Target density for CoNiCu (C2): search over biaxial strain in the (010) plane

Goal: a density of 9.23 g/cm³ for CoNiCu (C2), within 0.02 g/cm³, by varying the biaxial strain in the (010) plane. All runs use MACE-MPA-0 in MACE 0.3.16. The available settings are -4.5, -3, -1.5 and 0 %. Runs at other settings are not possible.

A first run at 0 % yields 8.90 g/cm³. So far the value is too low. Given that stretching a crystal usually lowers its density, -1.5 % is run next and produces 9.07 g/cm³.

The last two runs give a linear estimate of about -2.9 %, so the next run is at -3 %, the nearest available setting. It gives 9.22 g/cm³. That is close enough to 9.23 g/cm³, and no further runs are made.